A sequence of runs with PET-OMAD-S in UPET is carried out to identify the share of Tl replaced by Cd at which the volume per atom of CaTl (CsCl type) equals 26.7 Å³ within 0.1 Å³. The settings considered here are restricted to 0, 33.3, 66.7 and 100 %.

At 33.3 %, a value of 27.4 Å³ is obtained.

The result exceeds the target. A second run, at 0 %, is needed to establish the direction, and it gives 28.0 Å³.

A straight line through the last two runs reaches the target at about 72 %. The nearest available setting, 66.7 %, gives 27.1 Å³.

From a straight line through the two most recent results, the target is expected at about 96 %. The run is made at 100 %, the nearest available setting, and gives 26.7 Å³.

The target of 26.7 Å³ is thus reached at 100 %, with 26.7 Å³.